For TaP (I4_1md), the aim is a lattice parameter c of 11.210 Å, within 0.008 Å. The question is what pressure gets there, and PBEsol calculations in VASP answer it. The search is confined to 0, 2, 4 and 8 GPa, as these are the only settings at which runs can be made.

The search opens at 0 GPa, with a result of 11.295 Å.

It is well established that pressure usually shortens the lattice parameters. Given that the current value is too high, 4 GPa is the natural next choice, and it yields 11.210 Å. That meets the target within the tolerance, so no further runs are needed.